# Search for the strain along [010] under uniaxial stress that gives W5Mo2 (Fmmm) a target volume per atom

At which strain along [010] under uniaxial stress does W5Mo2 (Fmmm) have a volume per atom of 15.820 Å³? A deviation of up to 0.010 Å³ is accepted. The search uses PBEsol calculations run in the unnamed code. Runs are possible only at the following settings: 0, +1.2, +2.4 and +3.6 %.

A first run at 0 % gives 15.589 Å³. The last result was too low. It follows from physics that stretching a crystal usually gives it more volume. The search accordingly proceeds to +1.2 %. The run gives 15.663 Å³. A linear estimate from the last two runs gives about +3.7 %. The closest setting available is +3.6 %. The run there gives 15.826 Å³. The tolerance is met. The search concludes with three runs in total.